My aim in this section is to find the strain along [0001] under uniaxial stress at which Li (hcp) attains a volume per atom of 20.352 Å³, to within 0.050 Å³. The calculations were done with PBE, using SIESTA. Calculations are available only at the following settings: -3, -1.5, 0, +1.5 and +3 %.

The first run, at 0 %, gives 20.101 Å³.

It is known that stretching a crystal usually gives it more volume. With the current value too low, this points me towards +3 %, where the result is 20.678 Å³.

A straight line through the last two runs reaches the target at about +1.3 %. The nearest available setting is +1.5 %, and there I obtain 20.386 Å³.

That is close enough to 20.352 Å³, and the search is complete.